The mean nearest-neighbour distance of FePS3 (C2/m) as a function of biaxial strain in the (001) plane

For FePS3 (C2/m), the mean nearest-neighbour distance depends on the biaxial strain in the (001) plane. We look for the setting that gives 2.103 Å, within 0.002 Å, using rev-vdW-DF2 in VASP 6.6.1. Not every setting can be computed. The runs are limited to -2.4, -1.2, 0, +1.2 and +2.4 %.

At 0 %, the starting point, the value comes out as 2.119 Å.

Here the result is too high. Since stretching a crystal usually moves its atoms apart, we can tell where to look rather than guess. The next run uses -1.2 %, and it yields 2.111 Å.

Following the straight line through the last two runs leads to about -2.4 %. So the next run is at -2.4 %, which yields 2.103 Å.

This is within the tolerance of the target, so the search ends after three runs.

All runs mentioned above are shown in the table below. Their order follows the order of the work.

| strain (%) | mean nearest-neighbour distance (Å) |
|---|---|
| 0 | 2.119 |
| -1.2 | 2.111 |
| -2.4 | 2.103 |